Which of the 13 films that contain niobium has a work function of 3.28 eV? A result within 0.05 eV is accepted, and the work function is obtained for each candidate separately from PBE calculations in the unnamed plane-wave code. Earlier calculations provide the mean nearest-neighbour distance for every candidate, as given in the following table.

```
candidate          crystal structure    film  mean nearest-neighbour distance (Å)
Ti5Nb(010)                        Cm   5.7 Å                                 2.70
HfNbO4(010)                     Pmmn   5.4 Å                                 2.04
Nb3WSi8(010)                    Immm  12.2 Å                                 2.58
Ta2NbGe6(001)                   C222  20.4 Å                                 2.64
NbRuSb(110)             half-Heusler   4.4 Å                                 2.47
NbN(11-20)                 NiAs type   8.9 Å                                 2.12
Ta2Nb4C3(100)                   C2/m   8.1 Å                                 2.15
NbFe6Ge6(10-11)               P6/mmm   7.7 Å                                 2.47
Nb4V2C3(110)                    C2/m   9.0 Å                                 2.08
YNbBe2Si2(11-20)               P-3m1   7.5 Å                                 2.37
TaNb3AsP3(010)                    Cm   6.7 Å                                 2.47
TiNbAl2Ru4(10-10)               R-3m   3.8 Å                                 2.47
NbC(001)                   rock salt  13.4 Å                                 2.18
```

For films that contain niobium, earlier results indicate that the work function is mostly larger where the mean nearest-neighbour distance is larger. This trend is used in choosing the next candidate. For TaNb3AsP3(010), taken first, the work function comes out as 4.69 eV. As the result is too high, HfNbO4(010) is taken next, its mean nearest-neighbour distance of 2.04 Å being smaller. The calculation gives 3.30 eV. Since the target of 3.28 eV is met within the tolerance, this crystal is taken as the answer.